The task is to find, among 13 crystals of space group I-42m that contain oxygen, a crystal whose band gap is 3.323 eV to within 0.100 eV. The band gap is computed with LDA in SIESTA, one crystal after another. Before starting, it helps to collect what earlier calculations tell us about the formation energy of each candidate:

| candidate | formation energy (eV/atom) |
|---|---|
| Pd4Se3O | -0.24 |
| BaCaZr2O6 | -3.77 |
| Pd4SeO3 | -0.50 |
| KYNb2O6 | -3.14 |
| Cs2RbTaO8 | -1.85 |
| KNb2BiO6 | -2.58 |
| Rb3TaO8 | -1.87 |
| SrCaZr2O6 | -3.78 |
| VAu4O4 | -0.87 |
| SrZrAl2O6 | -3.56 |
| KScNb2O6 | -3.03 |
| CaTi2PbO6 | -3.21 |
| CaAg2GeO4 | -1.60 |

Among crystals of space group I-42m that contain oxygen, a higher formation energy has so far mostly gone with a smaller band gap. This guides the choice of the next candidate.

Starting with KNb2BiO6, we find a band gap of 0.000 eV. As the value falls short of the target, the next candidate is chosen with a lower formation energy. This is SrCaZr2O6 (-3.78 eV/atom), which yields 3.733 eV. The linear estimate through the last two points is a formation energy of about -3.65 eV/atom. We calculate SrZrAl2O6, whose formation energy of -3.56 eV/atom is closest, and get 2.778 eV. A straight line through the last two results puts the target at a formation energy of about -3.69 eV/atom. Of the crystals left, BaCaZr2O6 comes nearest (-3.77 eV/atom), and it gives 3.698 eV. At this point the search has to stop. We were aiming for 3.323 eV, and the rule we followed, together with what the calculations gave, narrows the formation energy to between -3.77 eV/atom and -3.56 eV/atom. No untried candidate sits in that interval. Of all four runs, the one for BaCaZr2O6 came nearest, at 3.698 eV.